Determination of the pressure that yields a prescribed lattice parameter a in GeBi2Te2S2 (Imm2)

At which pressure does the lattice parameter a of GeBi2Te2S2 (Imm2) come to 5.652 Å, within 0.007 Å? This is determined below with r2SCAN+rVV10+SOC in the unnamed plane-wave code. The settings considered here are restricted to 0, 2, 4 and 6 GPa.

The search is begun at 0 GPa, where 5.703 Å is found. It is known that pressure usually shortens the lattice parameters. With the current value too high, the calculation was therefore repeated at 2 GPa, which yielded 5.651 Å. The target is thus reached within the tolerance, and the search was completed after two runs. An exact value of 5.652 Å would correspond, by interpolation between the runs, to roughly 1.96 GPa.